### Searching among crystals of space group R3m for a target volume per atom

Using SIESTA with WC, we calculate the volume per atom of one candidate at a time until one of the 12 crystals of space group R3m comes within 0.60 Å³ of 23.79 Å³.

Here are the candidates together with their known mean atomic mass.

```
candidate  mean atomic mass (u)
HgSnCO                    86.83
RbO3F                     30.49
KClO3                     24.51
CsClO3                    43.27
RbClO3                    33.78
CaHfO2F2                  48.09
MgCdS2                    50.21
Cd2AsCl                   83.80
YInN2                     57.94
MgAlSbTe                  75.16
GaInSb2                  107.02
Cd2Hg5Te7                151.50
```

Among crystals of space group R3m, a higher mean atomic mass has mostly gone with a larger volume per atom in earlier results. This tells us where to look first.

The first candidate is RbO3F, and its volume per atom comes out as 19.40 Å³.

Too low. We therefore choose MgCdS2, with a higher mean atomic mass of 50.21 u, and obtain 24.11 Å³.

This crystal meets the target of 23.79 Å³ within the tolerance, so it is the one we were looking for. The search took two runs.